To find a band gap of 2.0 eV within 0.1 eV among 8 crystals that contain barium, the candidates are calculated one by one with RPBE in SIESTA. The structures were taken from an earlier relaxation with PBE.

For all candidates, the mean atomic mass is already available, as listed below.

```
candidate  structure  mean atomic mass (u)
BaFe4Sb12       Im-3                   107
Ba2TiSnO6     P4/mmm                    54
BaZnSbF       P4/nmm                    86
BaSrZr2O6       Imm2                    50
Ba3SbN      P6_3/mmc                   110
BaFe2AsP        I4mm                    71
BaHfAl2O6        R32                    47
BaTiAl2O6        R32                    34
```

Within crystals that contain barium, earlier results link a higher mean atomic mass to a smaller value of band gap in most cases. The candidates are chosen accordingly.

First, Ba3SbN is calculated, giving a band gap of 0.8 eV.

The result lies below the target. The search therefore moves to BaZnSbF, whose mean atomic mass is lower at 86 u, and obtains 0.0 eV.

With BaZnSbF, the result moved away from the target. The mean atomic mass is therefore not all that counts, and further candidates are needed. Because the result is too low, BaHfAl2O6 is calculated next. Its mean atomic mass of 47 u is lower, and it yields 3.2 eV.

A straight line through the previous two results reaches the target at a mean atomic mass of about 62 u. Calculating Ba2TiSnO6, the closest remaining candidate at 54 u, gives 2.0 eV.

With this result the search for a crystal matching 2.0 eV is complete.